Using LDA in VASP, I searched for the biaxial strain in the (001) plane that gives HfTi2CrN4 (P2/m) a mean nearest-neighbour distance of 2.081 Å, within 0.001 Å. I could only run the calculations at -0.8, 0, +0.8 and +1.6 %.

The first run, at 0 %, gives 2.087 Å.

The last result was too high. Since stretching a crystal usually moves its atoms apart, the target lies toward -0.8 %, and that run gave 2.081 Å. This result is within the tolerance, which ends the search after two runs.